**The band gap of crystals that contain sulfur and a search for a set value**

The task is to find, among 14 crystals that contain sulfur, a crystal whose band gap is 1.81 eV within 0.10 eV. Each candidate is calculated in turn with vdW-DF3-opt2, using Quantum ESPRESSO 7.5. The formation energy of every candidate is already known from earlier calculations. The table lists these values.

| candidate | formation energy (eV/atom) |
|---|---|
| LiInSeS (I2_12_12_1) | -0.9551 |
| GaAuS2 (I-42d) | -0.4233 |
| AlGaW2S8 (Cm) | -0.7254 |
| BeAg2SnS4 (I-42m) | -0.5022 |
| CdAu2SnS4 (I-42m) | -0.2647 |
| Zn2BeS3 (Imm2) | -1.0090 |
| Zn2CdS3 (Imm2) | -0.8425 |
| Cd4TeSeS2 (I-4) | -0.5697 |
| LiGaSeS (I2_12_12_1) | -1.0153 |
| NaGaS2 (I-42d) | -1.0471 |
| GaCuS2 (I-42d) | -0.6730 |
| AgGaS2 (I-42d) | -0.5841 |
| BeAg2GeS4 (I-42m) | -0.4833 |
| Zn4Se3S (P-43m) | -0.7196 |

Guide for the search: in earlier results for crystals that contain sulfur, a higher formation energy mostly came with a smaller band gap.

The calculation for Zn2BeS3, the first candidate, gives 2.79 eV. Above the target: the next choice is AlGaW2S8, with a higher formation energy of -0.7254 eV/atom, giving 0.00 eV. A straight line through the last two points reaches the target at a formation energy near -0.9094 eV/atom. Closest among the rest is LiInSeS, with -0.9551 eV/atom, giving 1.76 eV. The match is within the tolerance, so the search over crystals is complete.